The task was to find, by calculation with Stillinger-Weber in LAMMPS, the strain along [010] under uniaxial stress at which Zn3TeSeS (Imm2) has a density of 5.018 g/cm³ within 0.005 g/cm³. I should say that runs are possible at -3, -1.5, 0, +1.5 and +3 % and at nothing in between.

I started at 0 %, which gave 5.047 g/cm³. The value so far is too high. Since stretching a crystal usually lowers its density, the next setting belongs on the side that corrects this, so I tried +1.5 %, which gives 5.021 g/cm³. That meets the target within the tolerance, so there was no need to go further. In all, the search used two runs.